For ZnSiN2 (R3m), we are looking for the pressure that gives a lattice parameter c of 15.2102 Å within 0.0200 Å. Each run is an r2SCAN calculation in the unnamed plane-wave code. For now, the set of settings we can run is limited to 0, 5, 10 and 15 GPa.

We started at 0 GPa and got 15.5418 Å. So far the result is too high. Since pressure usually shortens the lattice parameters, we moved to 10 GPa next, and that gave 15.3074 Å. From the last two points, a straight line hits the target at roughly 14.1 GPa. The closest setting on offer is 15 GPa, with a result of 15.2123 Å. We are now within the tolerance of the target, so no further runs are needed. In total the search took three runs.